Which of 11 crystals that contain germanium has a minimum direct gap of 1.1 eV, within 0.2 eV? Candidates are run in turn with PBE in GPAW 26.7.0. The crystal structures were relaxed with r2SCAN beforehand.

For guidance, the mean atomic mass of each candidate is known and tabulated here.

| candidate | structure | mean atomic mass (u) |
|---|---|---|
| SiGe3 | Imm2 | 61.49 |
| MgZrCdGeO6 | R3 | 39.66 |
| Si3GeO8 | C2 | 23.74 |
| SiGe | Cm | 50.36 |
| ZrSiGe2O6 | Amm2 | 36.06 |
| Si3GeO8 | P-4m2 | 23.74 |
| Zr2TiGeO8 | Cm | 35.91 |
| HfTi2GeO8 | P2 | 39.57 |
| Ge4SnC | P2_1 | 70.21 |
| SiGeSnN4 | P2_1/m | 39.35 |
| Mg3Si2Ge2SnN8 | P1 | 31.57 |

Among crystals that contain germanium, a higher mean atomic mass has mostly gone with a smaller minimum direct gap in earlier results, and the search uses this to choose the next candidate. The first candidate is Ge4SnC. Its minimum direct gap comes out as 0.5 eV. The value falls short of the target. Next is SiGe3, which has a lower mean atomic mass (61.49 u). Result: 0.2 eV. Against the rule of thumb, the result for SiGe3 increased the distance to the target. Mean atomic mass does not account for everything, so further candidates are calculated. Since the result is below target, SiGe is chosen for its lower mean atomic mass of 50.36 u. It gives 1.0 eV. This is the crystal that was looked for, and the search ends.